The task: find the biaxial strain in the (110) plane at which the minimum direct gap of CdGeP2 (I-42d) comes to 0.745 eV, within 0.010 eV. The runs use PBEsol in VASP. We may pick from 0, +0.8, +1.6 and +2.4 %. No other setting can be run.

Run one is at 0 %. It yields 0.802 eV. The first run used the setting at one end of the range. Its result was too high. Only settings on one side remain, so +0.8 % comes next. It gives 0.745 eV. The result matches 0.745 eV within the tolerance. We stop here.